Screening crystals that contain silicon for a wanted mean nearest-neighbour distance

Which of these 12 crystals that contain silicon has a mean nearest-neighbour distance of 2.0304 Å, to within 0.0300 Å? We work through them one at a time with TPSS in VASP 6.6.1. The candidates and their known mean atomic mass are listed in the table below.

```
candidate         mean atomic mass (u)
Si3N4 (I-43d)                    20.04
Si3Sn (P-4m2)                    50.74
TiSiC2 (R3m)                     24.99
Ni5Si3 (Cmmm)                    47.21
Ti2PdPtSi4 (Pm)                  63.70
VW3Si4Ge4 (Imm2)                 83.78
WMoSi4 (Cmme)                    65.36
HfSiO4 (Imm2)                    45.10
Ti3TaSi4 (Pmmm)                  54.61
Si5Ge (I-4m2)                    35.51
TiIrSi2 (Pmc2_1)                 74.06
Si6Sn5 (C2/c)                    69.28
```

To pick candidates we lean on earlier results for crystals that contain silicon: those with a higher mean atomic mass mostly have a larger mean nearest-neighbour distance.

1. For Si3Sn, the first candidate, the mean nearest-neighbour distance is 2.4465 Å.
2. The result is above the target. We move to a lower mean atomic mass and pick TiSiC2 (24.99 u), which gives 1.9341 Å.
3. A linear estimate from the last two results points to a mean atomic mass of about 29.83 u. The closest remaining candidate is Si5Ge, at 35.51 u. It gives 2.3718 Å.

End of search, three runs in total. To reach 2.0304 Å, the crystal would need a mean atomic mass between 24.99 u and 35.51 u, as both the results and the search rule indicate. None of the remaining untried candidates lies there. The closest value we obtained was 1.9341 Å, for TiSiC2.